# Finding the biaxial strain in the (0001) plane that gives MgTiBi2O6 (R-3) a chosen density

Target: a density of 7.680 g/cm³ for MgTiBi2O6 (R-3), within 0.040 g/cm³. The setting to vary is the biaxial strain in the (0001) plane. All runs use PBEsol in GPAW 26.7.0. Settings are fixed in advance. They are -3, -1.5, 0, +1.5 and +3 %, and runs are possible at these only.

A first calculation at −3 % gives 8.280 g/cm³. So far the result is too high. Since stretching a crystal usually lowers its density, the search moves to −1.5 %. That run gives 8.103 g/cm³. A straight line through the last two runs reaches the target at about +2.1 %. The nearest available setting is +1.5 %. It gives 7.747 g/cm³. The value moved toward the target but stopped short. So the next run goes further, to +3 %. The result is 7.567 g/cm³. +1.5 % and +3 % are neighbouring settings. The target of 7.680 g/cm³ lies between their results. Neither result is within the tolerance. The closest is +1.5 %, at 7.747 g/cm³. A straight line between the two results reaches the target at about +2.1 %.